Target: a mean nearest-neighbour distance of 2.514 Å ± 0.001 Å for FeCoNiPt (Pm), by adjusting the strain along [100] under uniaxial stress. Calculations: PET-OMat-S, UPET 0.3.1. Runs are restricted to -2.25, -1.5, -0.75 and 0 %, and no other settings can be requested.

At -2.25 %, the calculation gives 2.497 Å. So far the result is too low. It is known that stretching a crystal usually moves its atoms apart, so -0.75 % is the next setting to try. It gives 2.508 Å. A straight line through the two latest runs hits the target near +0.07 %, so the next run is at 0 %. It gives 2.514 Å. This matches the target of 2.514 Å within tolerance. The search stops after three runs.